Finding the pressure that gives Zn2InCuSe4 (I-42m) a chosen lattice parameter a

PBE calculations in the unnamed code are used to find the pressure at which the lattice parameter a of Zn2InCuSe4 (I-42m) equals 5.783 Å to within 0.003 Å. Runs are available at 0, 0.5, 1, 1.5 and 2 GPa and at no other settings.

Starting at 0 GPa, we get a result of 5.802 Å. The value obtained so far is too high. Since pressure usually shortens the lattice parameters, the next run uses 1 GPa, which gives 5.768 Å. At 0.5 GPa, the available setting closest to the linear estimate of 0.56 GPa from the last two runs, the result is 5.785 Å. That is within the tolerance, and the search stops here, after three runs in total.